Sheets that contain selenium: selection by density of states near the Fermi level

Search among 16 sheets that contain selenium for a density of states near the Fermi level of 0.10 states/eV per atom (tolerance 0.02 states/eV per atom). Each candidate run separately, LDA in CP2K 2026.2. Known values of mean nearest-neighbour distance from previous calculations, per candidate:

| candidate | form | mean nearest-neighbour distance (Å) |
|---|---|---|
| GaSb3Te2Se4 | 2 layers | 2.76 |
| V3Se4S2 | single layer | 2.36 |
| Mo2Te3Se | single layer | 2.65 |
| Ti3Se4S2 | single layer | 2.43 |
| CrAsSe4 | single layer | 2.46 |
| Ga2Te2Se | single layer | 2.70 |
| MnPSe3 | single layer | 2.29 |
| TiSe2 | turned 180°, Se over Se | 2.51 |
| GaAgSeS | single layer | 2.40 |
| TiSeS | 3 layers | 2.42 |
| TiTeSe | turned 180°, Se over Te | 2.58 |
| MoSnSe4 | single layer | 2.54 |
| TiSnSe4 | 2 layers | 2.56 |
| Cr3Se4 | single layer | 2.48 |
| GeSb2Se4 | parallel, Se over a deeper Se | 2.75 |
| Sc2Te2Se | 2 layers | 2.78 |

Among sheets that contain selenium, those with a larger mean nearest-neighbour distance have mostly had a lower density of states near the Fermi level in earlier results, so the search uses mean nearest-neighbour distance as a guide.

First candidate: Ga2Te2Se. Density of states near the Fermi level: 0.39 states/eV per atom.

Above target, so larger mean nearest-neighbour distance next: GaSb3Te2Se4, mean nearest-neighbour distance 2.76 Å, gives 0.10 states/eV per atom.

That meets the target of 0.10 states/eV per atom, so this crystal is the one looked for. Stopped after two runs.